# A search among films with (010) faces that contain tungsten for a chosen surface energy

Goal: a surface energy of 2.57 J/m², to within 0.08 J/m². The candidates are 13 films with (010) faces that contain tungsten. SevenNet-0 calculations in SevenNet 0.13.0 are run for one at a time.

Earlier calculations give the mean nearest-neighbour distance of each candidate. The table lists them.

```
candidate       crystal structure    film  mean nearest-neighbour distance (Å)
TaWSi4(010)                  Cmmm   8.0 Å                               2.5897
W2MoSi5Ge(010)                 Cm   4.5 Å                               2.5143
WMoSi3Ge(010)                Amm2   6.9 Å                               2.5581
TaW(010)                     Cmmm  11.6 Å                               2.7414
WMo3(010)                    Cmmm   8.9 Å                               2.6074
VW3Si8(010)                  Immm  11.8 Å                               2.5637
W5Mo(010)                    Cmmm   6.8 Å                               2.7022
TiTaW2(010)                  Cmm2   4.5 Å                               2.6040
WMo(010)                     Cmmm   8.9 Å                               2.6595
WP2(010)                   Cmc2_1  11.1 Å                               2.2761
TiTa4WC6(010)                C2/m   9.4 Å                               2.1407
TaWMo2(010)                  Cmm2   9.1 Å                               2.6962
NbWSi4(010)                  Cmmm   4.0 Å                               2.6034
```

For films with (010) faces that contain tungsten, earlier results help. When the mean nearest-neighbour distance is larger, the surface energy is mostly higher as well. The choice follows this trend.

The search begins with WMoSi3Ge(010). It gives 1.09 J/m².

Below target, so the search turns to a larger mean nearest-neighbour distance. TaW(010) has 2.7414 Å and gives 2.59 J/m².

That is close enough to 2.57 J/m². The search ends after two runs.